## Finding the shear strain between [001] and [110] that gives NbAs (I4_1md) a chosen mean nearest-neighbour distance

The question here is at which shear strain between [001] and [110] the mean nearest-neighbour distance of NbAs (I4_1md) reaches 2.607 Å, to within 0.001 Å. We answer it with r2SCAN calculations in VASP 6.6.1. Runs were not possible at arbitrary settings. We could use 0, +1.12, +2.25 and +3.38 % and no others.

A first run at 0 % returns 2.624 Å.

With the starting setting at one extreme and its result too high, the remaining options all lay in one direction. Following that direction, +2.25 % was run next and gave 2.612 Å.

Drawing a straight line through the last two results, we expect the target near +3.2 %. We take the closest setting we can, +3.38 %, and get 2.607 Å.

This result meets the target within the tolerance, so we stopped the search at this point.